## Finding the thickness of a film with (10-10) faces that gives ZnS (wurtzite) a chosen mean nearest-neighbour distance

At which thickness of a film with (10-10) faces does the mean nearest-neighbour distance of ZnS (wurtzite) reach 2.311 Å, within 0.002 Å? Calculations with PBE in VASP 6.6.1 answer this. Runs are possible only at 6.7, 10, 13.3 and 16.7 Å.

The search starts at 16.7 Å. The result is 2.321 Å. The first run used a setting at one end of the range. Its value was too high. Only settings on one side remain. The next run uses 10 Å. It gives 2.297 Å. The results at 10 Å and 16.7 Å lie on either side of the target. The run at 13.3 Å lies between them and gives 2.311 Å. This is within the tolerance of the target. The search ends with three runs in total.